# Tuning the ionisation energy of Sb2Se3 (single layer) by biaxial strain in its plane

At which biaxial strain in its plane does the ionisation energy of Sb2Se3 (single layer) reach 5.131 eV, within 0.007 eV? PBE calculations in VASP answer this. The answer is limited to the computed settings, which are -2, -1, 0, +1 and +2 %.

A first calculation at 0 % yields 5.218 eV.

The value is above the target. With one point the direction is unknown, so the next run is at +2 %, giving 5.275 eV.

Drawing a straight line through the last two runs puts the target near -3.1 %. The closest available setting is -2 %, which gives 5.136 eV.

This satisfies the tolerance. No more settings are tried.